This section finds the pressure that gives ZrC (NiAs type) a mean nearest-neighbour distance of 2.305 Å, within 0.002 Å. All runs used PBE as implemented in GPAW. Only 0, 5, 10 and 15 GPa are available as settings for the runs.

The first run, at 10 GPa, gives 2.318 Å.

It is known that pressure usually brings the atoms closer together. The result so far was too high, so the next setting was 15 GPa. This gave 2.304 Å.

The search stops here, since the result matches 2.305 Å within the tolerance.

By interpolation, the value would be exactly 2.305 Å at about 14.64 GPa.